Finding the pressure that sets the volume per atom of Zr3VO8 (Pm-3m)

At what pressure does the volume per atom of Zr3VO8 (Pm-3m) reach 10.35 Å³, to within 0.01 Å³? We answer this with calculations using PBEsol in VASP. The settings at which a run can be made are 0, 2, 4 and 8 GPa, and none besides.

At 8 GPa the calculation gives 10.05 Å³. As the current value is too low and pressure lowers the volume per atom, the search moves to 2 GPa. This gives 10.27 Å³.

A straight line through the last two runs reaches the target at about -0.2 GPa. The nearest available setting is 0 GPa, which gives 10.35 Å³. The value is now close enough to 10.35 Å³, and no further runs are needed.